Our task is to find the shear strain between [010] and [001] at which La2Br3Cl3 (Pm) has a band gap of 3.364 eV, within 0.005 eV. Calculations with PBEsol, run in VASP 6.6.1, will answer it. Only the settings 0, +1.8, +3.6 and +5.4 % are open to calculation, and no values in between can be tried.

We begin at 0 % and obtain 3.470 eV. An extreme setting was used first, and it produced a value above what we want. The search can only go one way from there. The next run, with +1.8 %, gives 3.450 eV. The last step went the right way but not far enough, so we go on to +5.4 %. This gives 3.361 eV. This result lies within the tolerance, which completes the search. Between the runs, interpolation gives about +5.28 % as the setting for exactly 3.364 eV.